# Picking one of the crystals of space group Pnma by its volume per atom

The goal is to find which of 9 crystals of space group Pnma has a volume per atom of 13.31 Å³, within 0.20 Å³. The volume per atom is calculated with PBEsol in VASP, one candidate at a time.

The mean atomic mass is already known for every candidate. It is listed in the table below.

```
candidate  mean atomic mass (u)
SrH2                         30
MgSO4                        20
GaIr                        131
Sr3AsN                       70
HfMoC                        95
MnO2                         29
ZrNi                         75
SrSnO3                       51
Rh2P                         79
```

Earlier results for crystals of space group Pnma show a trend. Those with a higher mean atomic mass mostly have a larger volume per atom. We use this to guide the choice.

The search begins with ZrNi. Its volume per atom is 16.16 Å³.

Since the value is too high, the search moves to a lower mean atomic mass. The next candidate is SrSnO3, with 51 u. It gives 13.29 Å³.

The result lies within the tolerance. This crystal is the answer, found after two runs.